The search covers 13 crystals of space group P3m1 that contain oxygen for a minimum direct gap of 4.24 eV, within 0.20 eV. Each candidate is run separately with PBEsol in SIESTA 5.4.2. The geometries used here were relaxed with PBE beforehand.

The table gives the known mean atomic mass for every candidate.

| candidate | mean atomic mass (u) |
|---|---|
| SrLiLaHf3O9 | 61 |
| ZrTiGeO6 | 34 |
| MgZnCd2O4 | 47 |
| LaLuO3 | 72 |
| ZrHfTiO6 | 46 |
| SrLiLaSn3O9 | 49 |
| ZrHfGeO6 | 49 |
| La3YO6 | 60 |
| MgZn4CdO6 | 41 |
| LaYO3 | 55 |
| LiGaInCuO4 | 40 |
| SrLiLaZr3O9 | 43 |
| MgZn4GeO6 | 38 |

For crystals of space group P3m1 that contain oxygen, earlier results suggest that the minimum direct gap is mostly larger where the mean atomic mass is higher, so the choice follows the mean atomic mass.

MgZnCd2O4 comes first. Its minimum direct gap is 0.33 eV. Since the result falls short of the target, the next candidate is chosen with a higher mean atomic mass. This is SrLiLaHf3O9, with a mean atomic mass of 61 u, and its calculation yields 3.48 eV. To go up, the next choice is LaLuO3, whose mean atomic mass of 72 u is higher. It gives 4.27 eV. With this result the search has found its crystal, after three runs.